Screening of crystals of space group Pmm2 for a target maximum zone-centre phonon frequency without LO shift

Among 11 crystals of space group Pmm2, a crystal with a maximum zone-centre phonon frequency without LO shift of 155 cm⁻¹, within 30 cm⁻¹, is sought. Candidates are calculated one after the other with r2SCAN in VASP. For each candidate, the volume per atom has been determined in earlier calculations. These values are collected in the table below.

| candidate | volume per atom (Å³) |
|---|---|
| Si2GeC | 15.525 |
| PbSnS2 | 26.066 |
| AlInBiP | 28.563 |
| Ca2TiSnO6 | 12.516 |
| CdPbTeSe | 37.423 |
| TaNb3Sb4 | 21.219 |
| AlInSbP | 27.248 |
| AlInAsP | 24.151 |
| Al3BN4 | 9.230 |
| WMoN2 | 10.143 |
| Si7Ge | 20.402 |

Among crystals of space group Pmm2, a larger volume per atom has mostly been found together with a lower maximum zone-centre phonon frequency without LO shift in earlier results. The choice of the next candidate is guided by this.

A first calculation was made for AlInBiP, giving 350 cm⁻¹. The last result lies above the target, which points to a crystal with a larger volume per atom. CdPbTeSe, at 37.423 Å³, produces 157 cm⁻¹. With this result, the crystal sought is identified, and the search is stopped.